**Finding the biaxial strain in the (001) plane at which AlGaIn2Sb4 (P-4m2) reaches a target mean nearest-neighbour distance**

Question: at which biaxial strain in the (001) plane does the mean nearest-neighbour distance of AlGaIn2Sb4 (P-4m2) reach 2.730 Å, within 0.001 Å? Calculations with MACE-MPA-0 in MACE 0.3.16 answer it. Runs are possible only at -1.2, 0, +1.2 and +2.4 %.

We start at 0 % and get 2.739 Å. With the value too high, the search turns to -1.2 %, because stretching a crystal usually moves its atoms apart. The run gives 2.730 Å. This lies within the tolerance, so the search ends after two runs.